Setting the density of SiSnS4 (P-4m2) through the share of Sn replaced by Ti

Here is the question. At which share of Sn replaced by Ti does the density of SiSnS4 (P-4m2) reach 3.248 g/cm³, within 0.030 g/cm³? We answer it with PBE+D3(BJ) calculations in the unnamed code. There are runs at 0, 25, 50, 75 and 100 %. Those are the only settings we can use.

Start with 0 %. The value comes out at 3.319 g/cm³.
With the extreme setting yielding an excessive value in the first run, the remaining candidates all lie on a single side. The subsequent calculation at 50 % returns 3.000 g/cm³.
Now the target is caught between 0 % and 50 %. We run at 25 %. The result is 3.156 g/cm³.
Look at 0 % and 25 %, which sit next to each other. The target 3.248 g/cm³ falls between their results. But neither one is close enough. Of the two, 0 % comes closest, at 3.319 g/cm³. Drawing a line between them, we would hit the target near 11 %.